At which biaxial strain in the (100) plane does the volume per atom of TiVO4 (Cmmm) reach 10.370 Å³, within 0.020 Å³? Calculations with PBE in VASP are used to answer this question. Calculations are available only at the following settings: -0.75, 0, +0.75 and +1.5 %.

A first calculation at +0.75 % yields 10.509 Å³.
It is well established that stretching a crystal usually gives it more volume. As the current result was too high, the setting 0 % was the sensible next choice, and it returned 10.381 Å³.
The value is acceptably close to 10.370 Å³, and no further runs are required.